At which biaxial strain in the (001) plane does the volume per atom of Ba5In4Te4S7 (Imm2) come to 31.2 Å³, within 0.1 Å³? This was answered with MACE-MPA-0+D3(BJ) calculations in MACE. Runs were possible only at -1, 0, +1 and +2 %.

A first calculation at 0 % returned 31.5 Å³.

It is known that stretching a crystal usually gives it more volume. Because the current value was too high, −1 % was chosen next. It gave 31.1 Å³. The result fell inside the tolerance, so no further runs were made. The search took two runs.